I had 8 films with (11-20) faces and wanted one with an ionisation energy of 7.50 eV, give or take 0.06 eV. Using vdW-DF-cx in SIESTA, I calculated the ionisation energy for one candidate after another.

I started from earlier calculations, which provide the band gap of every candidate, as listed below.

| candidate | crystal structure | film | band gap (eV) |
|---|---|---|---|
| KCaCO3F(11-20) | P-6m2 | 10.3 Å | 4.38 |
| SrCd2SbP(11-20) | P3m1 | 4.5 Å | 1.18 |
| LiCl(11-20) | wurtzite | 11.8 Å | 5.92 |
| InCuO2(11-20) | R3m | 3.5 Å | 0.64 |
| LiAgCl2(11-20) | R3m | 4.0 Å | 3.51 |
| Al2CuAgO4(11-20) | P-6m2 | 5.8 Å | 1.17 |
| GaInTe2(11-20) | R-3m | 4.3 Å | 0.66 |
| InGaZnO4(11-20) | R3m | 8.2 Å | 1.35 |

To pick the next candidate, I leaned on a pattern seen in earlier results for films with (11-20) faces: where the band gap is larger, the ionisation energy is mostly higher as well.

The search opens with SrCd2SbP(11-20), whose ionisation energy turns out to be 4.34 eV. Since the value is too low, I chose LiCl(11-20), with a band gap of 5.92 eV, which is larger. The result is 7.48 eV. With this, the search is over: this crystal is the one I was after.